### Finding the shear strain between [0001] and [1-100] at which SiC (P3m1) reaches a target band gap

We want the shear strain between [0001] and [1-100] at which SiC (P3m1) has a band gap of 2.063 eV. A tolerance of 0.010 eV is allowed. The runs use r2SCAN in Quantum ESPRESSO 7.5. The structures used here come from an earlier relaxation with PBEsol. Runs are possible only at 0, +1.12, +2.25 and +3.38 %.

The first run is at 0 %. It gives 2.116 eV. The first run used the setting at one end of the range, and its value came out too high. Only settings on one side remain, so +2.25 % is next. It gives 1.996 eV. Draw a straight line through the last two points. It hits the target near +1.0 %. The next run is at +1.12 % and gives 2.064 eV. Result: +1.12 %, with 2.064 eV. That meets the target. Runs used: three runs.